Solving for the biaxial strain in the (001) plane at which YRe2SiC (Cmcm) reaches a target strain normal to the plane

The target is a strain normal to the plane of -1.3 % for YRe2SiC (Cmcm), within 0.2 %. The setting to vary is the biaxial strain in the (001) plane. Each run uses SevenNet-0 in SevenNet. The search is limited to the settings -2, -1, +1 and +2 %.

The first run is at +2 %. It gives -2.4 %.
The value so far is too low. We know that a crystal that is stretched in a plane usually gets thinner across it. The next setting is therefore +1 %. It gives -1.2 %.
The result is close enough to -1.3 %. No further run is needed.